## Search over the share of Ga replaced by In for a target formation energy of Al5Ga3Sb4As4 (Cm)

Calculations with HSE06 in the unnamed code are used to find the share of Ga replaced by In at which Al5Ga3Sb4As4 (Cm) has a formation energy of -0.191 eV/atom, to within 0.001 eV/atom. No settings other than 0, 33.3, 66.7 and 100 % were considered in the runs.

At 0 %, the first run yields -0.208 eV/atom.

The first run was made at the extreme setting and gave a value that is too low, so only settings on one side remain. The next run, at 66.7 %, gives -0.191 eV/atom. At 66.7 %, a value of -0.191 eV/atom is found, which meets the target. The search required two runs.